Which of 11 crystals of two elements has a volume per atom of 15.7 Å³, within 0.8 Å³? The volume per atom is calculated with PBEsol in VASP, one candidate at a time. The table gives the known mean atomic mass of every candidate.

\begin{tabular}{lrr}
\hline
candidate & structure & mean atomic mass (u) \\
\hline
Ti3S2 & R32 & 42 \\
AgCl & R-3m & 72 \\
CoO & CsCl type & 37 \\
TaRe & Cmmm & 184 \\
TlAu & P4/mmm & 201 \\
CsH & P2\_13 & 67 \\
Al2Cu & I4/mcm & 39 \\
LuPd & CsCl type & 141 \\
Sr2Ir & antifluorite & 122 \\
CrBr2 & C2/m & 71 \\
ZrO2 & P4\_2/nmc & 41 \\
\hline
\end{tabular}

Guide for the choice: in earlier results for crystals of two elements, the volume per atom was mostly larger where the mean atomic mass was higher. First run: CrBr2, giving 27.1 Å³. The value exceeds the target, so the next candidate has a lower mean atomic mass. CoO, at 37 u, gives 8.5 Å³. A straight line through the last two results puts the target at a mean atomic mass of about 50 u. Nearest among the rest is Ti3S2 (42 u), which gives 16.0 Å³. The crystal fits the target 15.7 Å³. The search is finished.